Which pressure gives GaInN2 (P3m1) a volume per atom of 13.12 Å³, within 0.03 Å³? Runs with PBEsol in Quantum ESPRESSO settle this. We may carry out runs at 0, 3, 6 and 9 GPa and at no intermediate or additional settings.

Run 1 at 0 GPa: 13.35 Å³. At present the value is too high. It is known that pressure lowers the volume per atom, so the search moves to 3 GPa. This gives 13.11 Å³.

That lies within the tolerance, and the search is complete after two runs. By interpolation, the setting for exactly 13.12 Å³ is about 2.88 GPa.